A target volume per atom among crystals of space group P6/mmm

The question is which of 12 crystals of space group P6/mmm has a volume per atom of 12.4 Å³, within 0.7 Å³. The volume per atom is calculated with MACE-MPA-0 in MACE, one candidate at a time.

The mean atomic masses of all candidates are known in advance. They are shown below.

```
candidate   mean atomic mass (u)
CaZrNi6Si4                  49.7
ZrPt6Si6                   110.0
In2Tl                      144.7
ZrFe6Si6                    45.8
NdRu3Si2                    83.9
TiB2                        23.2
LaZn3Si2                    65.2
SrPt5                      177.2
SrSi2                       47.9
Cs2Mg3SeN2                  55.7
ZrCo6Ge6                    67.7
NbSi2                       49.7
```

Among crystals of space group P6/mmm, a higher mean atomic mass usually goes with a larger volume per atom. The search uses this to pick the next candidate.

1. For NbSi2, the first candidate, the volume per atom is 14.9 Å³.
2. This lies above the target. Next is TiB2, whose mean atomic mass is lower, at 23.2 u. Its result is 8.5 Å³.
3. A straight line through the last two results puts the target at a mean atomic mass of about 39.3 u. Of the crystals left, ZrFe6Si6 comes nearest, with 45.8 u. It gives 12.2 Å³.

The result is within the tolerance of the target. This crystal is the answer, found after three runs.